For MnIr (P4/mmm), the biaxial strain in the (001) plane that gives a maximum atomic spin moment of 2.210 μB, within 0.008 μB, is sought here with PBEsol+SOC in VASP. PBEsol was used beforehand to relax the crystal structures. Calculations can be carried out only at the following settings: 0, +0.5, +1 and +1.5 %.

A first run at 0 % yields 2.044 μB.

Because the opening run used the extreme setting and fell short of the target, the remaining options all lie on one side of it. Next in line is +1 %, with a result of 2.147 μB.

From a linear estimate through the last two runs, the target lies near +1.61 %. The run at +1.5 %, the closest available, gives 2.206 μB.

Here the result falls within the tolerance, which concludes the search.